We want to find the biaxial strain in the (001) plane at which TiN (rock salt) has a Fermi velocity of 7.232 ×10⁵ m/s, with a tolerance of 0.030 ×10⁵ m/s. To do this, we run LDA calculations in VASP 6.6.1 at several settings. The calculations can only be run at the following settings: -2, -1, 0, +1 and +2 %.

Our first calculation is at -2 %. The result is 7.612 ×10⁵ m/s.

We started at the edge of the range of settings. That result was too high, which left only the settings on one side as candidates. Of these, -1 % came next, with a result of 7.500 ×10⁵ m/s.

From a linear estimate based on the last two runs, about +1.4 % should reach the target. The closest setting available is +1 %, giving 7.241 ×10⁵ m/s.

This meets the target within the tolerance, and the search stops here. All together, three runs were made.

Here are the same runs again as a table, in the order in which they were made.

| strain (%) | mean Fermi velocity (×10⁵ m/s) |
|---|---|
| -2 | 7.612 |
| -1 | 7.500 |
| 1 | 7.241 |